Li4GeCO6 (C2): the pressure at which a target lattice parameter c is reached

This page records a search for the pressure that gives Li4GeCO6 (C2) a lattice parameter c of 5.6416 Å, within 0.0200 Å. All runs were made with r2SCAN in the unnamed plane-wave code. Runs can be performed at the following settings only: 0, 4, 8, 12 and 16 GPa.

The search is started at 4 GPa, where 5.4752 Å results. It is known that pressure usually shortens the lattice parameters. With the current value too low, the search was therefore moved to 0 GPa, which gave 5.6544 Å. This result is accepted, as it falls within the tolerance of the target. The search required two runs. An exact 5.6416 Å would be expected at about 0.29 GPa, as interpolated between the runs.